The question considered is which of 12 crystals of four elements reaches a band gap of 0.82 eV, with a tolerance of 0.10 eV. The band gap is computed candidate by candidate, with PW91 in GPAW 26.7.0. The mean atomic mass of each candidate is already known and is listed below.

| candidate | mean atomic mass (u) |
|---|---|
| AlGaSbP (R3m) | 62.4 |
| Ti4AlSi4Ge3 (C2) | 45.7 |
| ScAlGaN3 (P3m1) | 30.6 |
| NaLiCu2Se2 (P4mm) | 52.5 |
| InCuAuSb (P3m1) | 124.3 |
| Lu2ScAlO6 (P4/mmm) | 51.8 |
| Al2In2As3P (Amm2) | 67.4 |
| AlInAsP (Pmm2) | 61.9 |
| SrTiAl2O6 (R32) | 28.5 |
| HfTiGe2O6 (Amm2) | 46.8 |
| ZnCu2GeTe4 (I-42m) | 96.9 |
| Sr2HfTiO6 (Fm-3m) | 49.8 |

The search draws on a tendency seen in earlier results for crystals of four elements, where those with a higher mean atomic mass mostly have a smaller band gap.

The search starts with InCuAuSb, which gives 0.00 eV. Since the result is below target, ZnCu2GeTe4 is chosen for its lower mean atomic mass of 96.9 u. It gives 0.00 eV. Too low, so the search moves to a lower mean atomic mass. Al2In2As3P, with 67.4 u, gives 0.68 eV. A linear estimate from the last two results places the target near a mean atomic mass of 61.3 u. The closest remaining candidate is AlInAsP, at 61.9 u, which yields 0.89 eV. This crystal is the one that was sought, and the search ends here.